Which of 12 crystals of the CsCl type has a shear modulus of 62 GPa, within 3 GPa? To find out, we calculate the shear modulus for one candidate after another with PBEsol in GPAW. Earlier calculations already give the volume per atom of each candidate, as listed in the table below.

```
candidate  volume per atom (Å³)
CePt                       21.6
LaAg                       26.5
TiAu                       16.8
TiZn                       14.9
YRh                        19.4
YIn                        25.3
ZnCo                       11.4
VRu                        13.2
MgRh                       14.7
AlPd                       14.1
LaCu                       23.2
AlNi                       11.8
```

Among crystals of the CsCl type, a larger volume per atom has mostly gone together with a lower shear modulus in earlier results. We use this to choose the next candidate.

The first candidate is ZnCo, and its shear modulus comes out as 70 GPa.

Because the result is too high, we choose VRu next, whose volume per atom of 13.2 Å³ is larger. Its value is 83 GPa.

The value for VRu moved against the expected direction, so the volume per atom is not all that counts here. We proceed with the remaining candidates. Because the result is too high, we choose TiAu next, whose volume per atom of 16.8 Å³ is larger. Its value is 23 GPa.

Fitting a straight line through the two most recent results gives a volume per atom of about 14.5 Å³, and the nearest remaining candidate, MgRh at 14.7 Å³, yields 61 GPa.

This crystal meets the tolerance, and the search closes after four runs.